Selecting from crystals that contain copper by density

This search goes through 11 crystals that contain copper to find one with a density of 6.2 g/cm³ within 0.3 g/cm³. The calculations use WC in GPAW, one crystal at a time. The mean atomic mass of each candidate is already known and is listed in the following table.

| candidate | mean atomic mass (u) |
|---|---|
| InCuSn (half-Heusler) | 99.03 |
| Cu3P (ReO3 type) | 55.40 |
| Cu2SiS3 (Cmc2_1) | 41.89 |
| TaCuAgPt (Pmmm) | 136.86 |
| SrCu2Ge2 (I4/mmm) | 71.99 |
| Cu2O (Pn-3m) | 47.70 |
| TiAlCu2 (P4mm) | 50.49 |
| AlCu2Pt (Heusler) | 87.29 |
| GaCu7 (Fm-3m) | 64.32 |
| ZnCu (CsCl type) | 64.46 |
| CdCu2SiSe4 (I-42m) | 72.93 |

The choice of candidates is guided by earlier results for crystals that contain copper, in which a higher mean atomic mass mostly came with a higher density.

The first candidate is Cu2SiS3, and its density comes out as 4.0 g/cm³.

That is below the target, so we choose GaCu7, whose mean atomic mass of 64.32 u is higher. It gives 9.0 g/cm³.

From a linear estimate through the last two results, the target lies near a mean atomic mass of 51.76 u. The closest remaining candidate is TiAlCu2, at 50.49 u, which gives 6.2 g/cm³.

The search is complete after three runs, with this crystal as the result.